### Picking one of the crystals that contain nickel by its volume per atom

Question: which of 12 crystals that contain nickel reaches a volume per atom of 11.851 Å³, within 0.200 Å³? Candidates are taken one by one and calculated with SOGGA in VASP 6.6.1. The table below gives the known mean atomic mass of each candidate.

<table>
<tr><th>candidate</th><th>mean atomic mass (u)</th></tr>
<tr><td>CoNiSi2 (Pmn2_1)</td><td>43.4</td></tr>
<tr><td>Nb3Ni (Pm-3n)</td><td>84.4</td></tr>
<tr><td>AlGaNi2 (Heusler)</td><td>53.5</td></tr>
<tr><td>Nb5VNi2 (P-4m2)</td><td>79.1</td></tr>
<tr><td>V3Ni (Pm-3n)</td><td>52.9</td></tr>
<tr><td>NiCu2Sn (Amm2)</td><td>76.1</td></tr>
<tr><td>CoNi3 (Cu3Au type)</td><td>58.8</td></tr>
<tr><td>Ni2Ge (P-62m)</td><td>63.3</td></tr>
<tr><td>NiCu (P-3m1)</td><td>61.1</td></tr>
<tr><td>Al4CoNi2Cu (Pmmm)</td><td>43.5</td></tr>
<tr><td>NiSe (NiAs type)</td><td>68.8</td></tr>
<tr><td>TiNiGe (P-62m)</td><td>59.7</td></tr>
</table>

For crystals that contain nickel, earlier results suggest that mean atomic mass and volume per atom rise together: a higher mean atomic mass usually means a larger volume per atom. This is how the candidates are chosen.

The first candidate is CoNiSi2, with a volume per atom of 11.457 Å³. The value falls short, so the next choice is Al4CoNi2Cu, with a higher mean atomic mass of 43.5 u. It comes out at 11.831 Å³. This crystal is the one that was looked for, so the search stops here.